This memo tracks a search on PbTiO3 (P4mm). The biaxial strain in the (100) plane is varied until the band gap is 1.981 eV within 0.005 eV. All runs use PBE in VASP 6.6.1. Runs are possible at -2.4, -1.2, 0, +1.2 and +2.4 % only.

The first run is at 0 %. It gives 1.923 eV. The result falls short. A second setting is needed to see the slope. At +2.4 % we get 1.979 eV. This is within the tolerance. The search ends after two runs.